Target: a mean nearest-neighbour distance of 2.7659 Å for In12CuAg2Au (Pmm2), within 0.0010 Å, set by pressure. Runs use r2SCAN in GPAW. The accessible settings are limited to 0, 0.5, 1 and 2 GPa.

The search begins at 0.5 GPa, giving 2.7734 Å.

The value so far is too high. Since pressure usually brings the atoms closer together, the next setting is 2 GPa, which gives 2.7521 Å.

A linear estimate from the last two runs puts the target near 1.03 GPa. The closest setting available is 1 GPa, which gives 2.7663 Å.

The target 2.7659 Å is met within the tolerance, which ends the search after three runs.